A screen of crystals that contain indium for a chosen formation energy

The target is a formation energy of -0.4358 eV/atom, within 0.0300 eV/atom, and the candidates are 10 crystals that contain indium. Calculations with PBEsol in VASP 6.6.1 are run for one candidate after another.

For each candidate, the volume per atom is already known from previous calculations and is listed below.

```
candidate	structure	volume per atom (Å³)
YInN2	R-3m	13.4
AlInCu2Sn2O8	C2/m	11.9
Zn2InPO2	I4/mmm	14.7
Ga3InS4	Pm	20.7
AlIn3N4	C2/m	11.6
Y2Ga3InN6	P31m	14.2
Al2GaInP4	P1	21.5
In6Sb5As	Pm	33.5
In4BAs2P3	R3m	23.7
AlInAsP	Cm	24.0
```

Previous results for crystals that contain indium point to a common trend, in which candidates with a larger volume per atom mostly have a higher formation energy. This trend is used to pick the next candidate.

For the first candidate, AlInCu2Sn2O8, the calculation gives -1.4863 eV/atom. Since the value is too low, a candidate with a larger volume per atom is chosen next. This is In4BAs2P3, whose volume per atom is 23.7 Å³, and its result is 0.0715 eV/atom. The last two results, joined by a straight line, meet the target at a volume per atom of about 19.9 Å³. Of the remaining crystals, Ga3InS4 (20.7 Å³) is closest. It gives -0.5707 eV/atom. From the last two points, a straight line predicts a volume per atom of roughly 21.3 Å³. The nearest remaining crystal is Al2GaInP4, with 21.5 Å³. It yields -0.4194 eV/atom. This value matches -0.4358 eV/atom within the tolerance, so this crystal is the one that was looked for.